# A target band gap sought within crystals that contain bismuth

Which of 15 crystals that contain bismuth has a band gap of 2.14 eV, to within 0.10 eV? Candidates are calculated one after another with r2SCAN+D4 in VASP. The table below shows the formation energy of each candidate, as obtained in earlier calculations.

```
candidate            formation energy (eV/atom)
Mg3Bi2S2Cl8 (C2/m)                       -1.412
BiS2 (C2/m)                              -0.427
BiSb3Te6 (Pm)                            -0.169
BiSCl (Pnma)                             -0.843
BiS2 (P6_3/mmc)                           0.003
Bi2Sb2Te3Se3 (C2/m)                      -0.276
BiSbTe3 (R3m)                            -0.199
Bi4Te4SeS (P2/m)                         -0.355
Bi2O3 (Fd-3m)                            -1.324
Bi3SbTe6 (Pm)                            -0.239
Zn3Bi2S2Cl8 (C2/m)                       -1.087
Bi2Te3 (R-3m)                            -0.270
Bi2SeSCl2 (Pmc2_1)                       -0.816
InBiS3 (R3m)                             -0.625
BiSbTe3 (R-3m)                           -0.201
```

Earlier results for crystals that contain bismuth show that those with a higher formation energy mostly have a smaller band gap. This trend guides the choice of the next candidate. Calculated first, BiSbTe3 (R3m) gives a band gap of 0.51 eV. This lies below the target. With its lower formation energy of -0.843 eV/atom, BiSCl is calculated next and gives 2.18 eV. This lies within the tolerance around the target of 2.14 eV, so this crystal is the one sought. The search required two runs.